The search covers 11 crystals of two elements, with a target elastic constant C11 of 98.46 GPa and a tolerance of 20.00 GPa. Calculations are made with LDA in the unnamed plane-wave code, one candidate at a time. Earlier calculations give the following values of formation energy for the candidates.

```
candidate	structure	formation energy (eV/atom)
TiNi5	F-43m	-0.261
ZnAg	P4/mmm	-0.067
GeSe	rock salt	-0.239
LiAg	P4/mmm	-0.220
WN	WC type	-0.492
MoPb2	P6_222	0.644
Zn2Sn	antifluorite	0.170
Zn2Si	antifluorite	0.119
LiPd7	Fm-3m	-0.169
IrO2	Pa-3	-1.104
Zn2Ge	antifluorite	0.102
```

Among crystals of two elements, a higher formation energy has mostly been found together with a lower elastic constant C11 in earlier calculations, and the search is guided accordingly.

First, TiNi5 is calculated. Its elastic constant C11 is 368.37 GPa.

The result is too high. Zn2Sn, whose formation energy is higher at 0.170 eV/atom, follows and gives 60.90 GPa.

The linear estimate based on the last two results is a formation energy of 0.117 eV/atom. Zn2Si, with 0.119 eV/atom, is the closest candidate left, and 111.94 GPa is obtained.

The search among the crystals ends here, since this one fulfils the condition.